At which biaxial strain in the (010) plane does the density of SnS (Cmcm) come to 5.224 g/cm³, within 0.020 g/cm³? This is determined with r2SCAN in VASP. Runs exist for -2, -1, 0, +1 and +2 % and for no other setting.

The first run, at 0 %, gives 5.076 g/cm³. The current value is too low, and stretching a crystal usually lowers its density. Accordingly, -1 % is tried next and yields 5.156 g/cm³. A linear estimate from the last two runs puts the target at about -1.9 %. The nearest setting available is -2 %, which gives 5.226 g/cm³. This lies within tolerance, so the search stops after three runs.